This memo tracks a search: for GaIn2As2P (Cm), what biaxial strain in the (001) plane brings the volume per atom to 25.565 Å³ within 0.060 Å³? Each run uses r2SCAN+D4 in the unnamed code. The choice is restricted to the settings we can actually run, which are -2, -1, 0, +1 and +2 %.

We start at -2 % and get 24.683 Å³. So far the result is too low. We know that stretching a crystal usually gives it more volume, so that points to 0 % as the next setting. It gives 25.270 Å³. From the last two runs, a linear estimate lands at about +1.0 %. The closest setting we can use is +1 %. Result: 25.563 Å³. Close enough to the target of 25.565 Å³, so we are done after three runs.

The runs described above are gathered in the following table, listed in the order they were run.

```
strain (%)  volume per atom (Å³)
-2                        24.683
0                         25.270
1                         25.563
```